We searched for the pressure that brought the density of Zr4Pt7Ge6 (Im-3m) to 13.08 g/cm³, within 0.03 g/cm³, using PBEsol calculations in VASP 6.6.1. Runs could be carried out only at 0, 2.5, 5 and 10 GPa.

The search began with a run at 0 GPa and a result of 12.74 g/cm³.
The result was too low, and it is known that pressure raises the density. The search therefore moved to 5 GPa, which gave 13.07 g/cm³.
The search ended at 5 GPa, where the result of 13.07 g/cm³ met the target. It had taken two runs.